LuYSi2O7 (C2): finding the pressure that gives the wanted volume per atom

To find the pressure at which the volume per atom of LuYSi2O7 (C2) comes to 12.2 Å³, give or take 0.1 Å³, I did a series of PBEsol runs in VASP. The only settings available for runs are 0, 1.5, 3, 4.5 and 6 GPa.

I began with 0 GPa and got 12.8 Å³. The result so far is too high. Since pressure lowers the volume per atom, I moved to 1.5 GPa, which gives 12.6 Å³. Drawing a straight line through the last two results puts the target near 4.5 GPa. So next is 4.5 GPa, giving 12.4 Å³. By a straight line through the two latest results the target lies at about 7.5 GPa. At 6 GPa, the closest available, I get 12.2 Å³. This lies within the tolerance, which ends the search after four runs.

Here are all the runs described above, in the order I made them.

\begin{tabular}{lr}
\hline
pressure (GPa) & volume per atom (Å³) \\
\hline
0 & 12.8 \\
1.5 & 12.6 \\
4.5 & 12.4 \\
6 & 12.2 \\
\hline
\end{tabular}